## Adjustment of biaxial strain in the (001) plane to reach the required minimum direct gap of HfO2 (rutile)

For HfO2 (rutile), the biaxial strain in the (001) plane is varied until the minimum direct gap equals 3.829 eV within 0.010 eV. Each run is a PBE calculation in Quantum ESPRESSO 7.5. The accessible settings are limited to -3, -1.5, 0, +1.5 and +3 %.

Run 1 at 0 %: 3.982 eV. The result is above the target. A second run at +1.5 % is needed to see which way to go, and it gives 3.891 eV. A straight line through the last two runs reaches the target at about +2.5 %. The nearest available setting is +3 %, which gives 3.825 eV. This is within tolerance of the target, and the search ends.